### How to pick, from crystals that contain copper, a crystal with a given band gap

Suppose we need a crystal with a band gap of 3.21 eV, within 0.07 eV, and we have 8 crystals that contain copper to choose from. The band gap is calculated with r2SCAN0 in VASP, one candidate at a time. For each candidate the mean atomic mass is known in advance, as the following table shows.

```
candidate	structure	mean atomic mass (u)
In2CuAgSe4	I-4	90
ZnCu2GeSe2S2	Fmm2	61
Cu2Se	Pn-3m	69
Cu2O	Pn-3m	48
Cu2HgSiSe4	I-42m	84
Cu2S	Pn-3m	53
TlCu2BSe4	I-4	82
InCuSe2	I-42d	84
```

For crystals that contain copper, earlier results suggest that a higher mean atomic mass usually goes together with a smaller band gap. This gives us a useful hint about which candidate to try next.

1. We begin with InCuSe2, whose band gap comes out as 1.76 eV.
2. To bring the value up toward the target, we pick a crystal with a lower mean atomic mass, namely Cu2S with 53 u. It yields 3.60 eV.
3. From a linear estimate based on the last two results, the target lies at a mean atomic mass of about 60 u. Among those left, ZnCu2GeSe2S2 is nearest (61 u) and gives 2.18 eV.

At this point the search has come to an end without a match. Judging from the results so far and the rule that guided the search, the crystal we are looking for should have a mean atomic mass between 53 u and 61 u. However, none of the candidates we have not yet tried falls in that range, so there is nothing left to test. The closest result we obtained was that of Cu2S, at 3.60 eV, after three runs in total.